Dependence of the mean nearest-neighbour distance of Mn3Ga2Fe3 (C2/m) on the biaxial strain in the (010) plane

At what biaxial strain in the (010) plane does the mean nearest-neighbour distance of Mn3Ga2Fe3 (C2/m) come to 2.4805 Å, within 0.0020 Å? To find out, calculations were run with PBEsol in GPAW 26.7.0. Calculations are available only at the settings 0, +0.8, +1.6 and +2.4 %.

The initial run is made at 0 % and gives 2.5006 Å. First run: extreme setting, value too high. Only the settings on one side remain, so +1.6 % comes next. Result: 2.4796 Å. This is close enough to the target of 2.4805 Å, and the search stops. Interpolation between the runs suggests that 2.4805 Å is reached precisely at about +1.531 %.